The minimum direct gap of GaInSeS2 (Cmc2_1) is to be brought to 2.78 eV, within 0.01 eV, by choosing the strain along [010] under uniaxial stress. Each run is an MVS calculation in VASP. All structures were first relaxed using r2SCAN+D3(BJ). We may carry out runs at -2.25, -1.5, -0.75 and 0 % and at no intermediate or additional settings.

We start at 0 % and obtain 2.81 eV. The first run, at the outermost setting, gave a value that is too high. With that, the search can only move in one direction. Next comes -1.5 %, with a result of 2.74 eV. Linearly, the target would lie at about -0.64 %. The closest setting available is -0.75 %. It gives 2.78 eV. That is close enough to the target, so we stop here.